The transverse strain of LiSbO2 (P4mm) depends on the strain along [110] under uniaxial stress. We seek the setting that gives −1.020 %, within 0.100 %, using calculations with rev-vdW-DF2 in VASP. Runs may be carried out at -1.6, -0.8, +0.8 and +1.6 %, and at no other settings.

Starting at −1.6 %, we obtain 1.092 %. We know from physics that a crystal that is stretched in one direction usually shrinks across it. With the present value too high, the appropriate next setting is −0.8 %, and the calculation there gives 0.543 %. Drawing a straight line through the two most recent points, we expect the target at roughly +1.48 %. The closest setting we can use is +1.6 %. It gives −0.981 %. This meets the target: at +1.6 % the value is −0.981 %, which agrees with −1.020 % within the tolerance. In all, three runs were needed.

For reference, the table below lists every run described above, in the order in which it was made.

```
strain (%)  transverse strain (%)
−1.6                        1.092
−0.8                        0.543
1.6                        −0.981
```